Calculations with r2SCAN+D3(BJ)-ATM in the unnamed code are used to find which of 15 crystals of space group R3m reaches a formation energy of -2.20 eV/atom, within 0.09 eV/atom. We go through the candidates one by one. Earlier calculations provide a useful starting point. The table lists the volume per atom of every candidate.

```
candidate	volume per atom (Å³)
ZnAlInO4	11.1
K2BrClO6	16.2
Ba3TaNbO8	17.3
Hg5Te4Se	33.8
GaAsTeSe2	24.1
Ga2O3	10.1
GaBiTeSe2	27.0
AlInCdO4	12.1
GaSbTeSe2	26.1
Al2InBP4	19.4
In4CdSb4S	33.0
RbBrO3	17.6
Mg3CdSiSnO8	11.0
Al3InBAs5	21.9
GaInS2	24.0
```

A trend from earlier results guides the choice. Among crystals of space group R3m, those whose volume per atom is larger mostly have a formation energy that is higher.

First in line is GaSbTeSe2. The calculated formation energy is -0.31 eV/atom. We are above the target, so the next crystal should have a smaller volume per atom. AlInCdO4 fits, with 12.1 Å³, and gives -2.15 eV/atom. This is within the tolerance of the target, so this crystal is the one we were looking for.